# Finding the biaxial strain in the (001) plane at which Cr3Ge (Pm-3n) reaches a target in-plane stress

Which biaxial strain in the (001) plane gives Cr3Ge (Pm-3n) an in-plane stress of -4.79 GPa, within 1.00 GPa? Runs with PET-OMAD-S in UPET are carried out until this is settled. The setup permits calculations at -2, -1, +1 and +2 %, and no other values can be chosen.

A first calculation is made at -2 %. The result is -10.92 GPa.

The value obtained so far is too low. Since more stretching needs more tensile stress, the next run uses -1 %, which gives -5.22 GPa.

This agrees with the target of -4.79 GPa within the tolerance, which concludes the search after two runs.